At what share of Sn replaced by Ge does the bulk modulus of SnO2 (rutile) reach 190.0 GPa, within 2.0 GPa? Calculations with PBEsol in VASP 6.6.1 answer this. Only 0, 25, 50, 75 and 100 % are open to calculation.

The first setting tried is 75 %. It yields 214.3 GPa. The result lies above the target. Which way to move is not yet clear, so a second run follows at 100 %. It gives 229.7 GPa.

Assuming a straight line through the last two runs, the target falls at about 36 %. The nearest setting, 25 %, gives 195.7 GPa. The value is still short of the target, though moving the right way. The next run, at 0 %, gives 190.4 GPa. With 190.4 GPa, the run at 0 % meets the target of 190.0 GPa. In total, four runs were needed.